We now ask which of 14 crystals of four elements has a band gap of 2.393 eV, within 0.100 eV, calculating the band gap for one candidate at a time with WC in PySCF. Before these calculations were made, the crystal structures had been relaxed with a different method, PBE. For each candidate the mean atomic mass is already known, as the following table shows.

| candidate | structure | mean atomic mass (u) |
|---|---|---|
| Ba2BiSbS6 | C2/m | 80 |
| ScAl2GaO6 | R3 | 26 |
| Tl2Cd2I3Cl3 | P-4m2 | 112 |
| Ga2InAs2N | P3m1 | 70 |
| Ba2TiSnO6 | Fm-3m | 54 |
| Ga2InAs2P | P3m1 | 73 |
| Al6GaBN8 | P-42m | 22 |
| Ba2Sr2TeSe3 | P4/mmm | 102 |
| YbMg2BiSb | P3m1 | 110 |
| BaAg2SnS4 | I222 | 75 |
| TiSnPb2O6 | Fm-3m | 68 |
| AlIn3SbP3 | Pmm2 | 73 |
| ZrSnPb2O6 | R3m | 72 |
| NaBiI2F2 | P4mm | 87 |

Since earlier results for crystals of four elements mostly pair a higher mean atomic mass with a smaller band gap, we can use the mean atomic mass to steer the search among these candidates.

The first candidate is ScAl2GaO6, and the calculation gives a band gap of 4.030 eV.

As the last result is too high, we pick Ba2TiSnO6, whose mean atomic mass of 54 u is higher, and find 2.578 eV.

By a linear estimate from the last two results, the target should lie at a mean atomic mass of about 58 u. The candidate left that comes nearest is TiSnPb2O6, with 68 u, and its result is 2.397 eV.

This crystal thus meets the target of 2.393 eV within the tolerance, and the search is complete after three runs.